### Finding the share of Cu replaced by Au that gives a target lattice parameter b for CoCu3 (Cmcm)

For CoCu3 (Cmcm), I searched for the share of Cu replaced by Au that gives a lattice parameter b of 7.026 Å within 0.010 Å, using PBEsol in the unnamed code. Only 0, 4.17, 8.33 and 16.67 % can be run, and nothing in between.

Starting at 16.67 % gives 7.256 Å. Too high at the extreme setting means the remaining settings are all on one side. The next run uses 8.33 % and returns 7.134 Å. From a linear estimate the target lies at about 0.9 %, so next is 0 %, the closest available. It gives 7.031 Å. That is close enough to 7.026 Å to be within the tolerance, so no further runs are needed.

Each run mentioned above is listed below, in the order it was performed.

```
share replaced (%)  b (Å)
16.67               7.256
8.33                7.134
0                   7.031
```